We want to find the biaxial strain in the (0001) plane at which Si5Sn (P3m1) has a density of 3.01 g/cm³, give or take 0.01 g/cm³. The runs use GFN1-xTB in tblite. We can run the calculation at -2.4, -1.2, 0, +1.2 and +2.4 %, and at no other setting.

Our starting point is 0 %, which gives 3.06 g/cm³.

The result so far is too high, and stretching a crystal usually lowers its density. On that basis the search continues with +1.2 %, which returns 3.01 g/cm³. The result lies within the tolerance, which completes the search after two runs.